Runs with PBEsol in the unnamed plane-wave code were used to locate the uniaxial strain along z at which the energy above the undeformed crystal of Cu3SbS4 (I-42m) equals 3.0 meV/atom to within 0.3 meV/atom. Runs are restricted to the following settings: -3, -2.25, -1.5 and -0.75 %.

At -0.75 %, the first calculation gives 0.3 meV/atom. So far the value is too low. The next setting follows from the fact that the energy rises as the crystal is deformed further, which points to -2.25 %. Its result is 3.2 meV/atom. That result is within the tolerance of the target, which ends the search.